This search goes through 12 crystals of space group Cm that contain nitrogen to find one with a Debye temperature of 384.6 K within 10.0 K. The calculations use PET-MAD-S 1.6 in UPET, one crystal at a time. Previous calculations have established the volume per atom of each candidate. These values are collected here.

| candidate | volume per atom (Å³) |
|---|---|
| Ga6As3P2N | 19.8 |
| In3SbAsN | 25.2 |
| Hf2Nb3CN4 | 11.4 |
| Y2ScAlGaN5 | 11.9 |
| AlGa5N6 | 11.2 |
| Al2GaAsN2 | 13.8 |
| Al3GaPN3 | 12.7 |
| Al2GaSbN2 | 14.7 |
| Sc5InN6 | 13.5 |
| HfWN | 13.4 |
| Al2GaPN2 | 13.4 |
| Ba2Sn2N3F3 | 16.6 |

The choice of candidates is guided by earlier results for crystals of space group Cm that contain nitrogen, in which a larger volume per atom mostly came with a lower Debye temperature.

We start with Sc5InN6, which gives 552.2 K.

Since the value is too high, the next candidate is Ga6As3P2N, with a larger volume per atom of 19.8 Å³. Its result is 379.6 K.

This crystal is the one sought, and the search ends with two runs in total.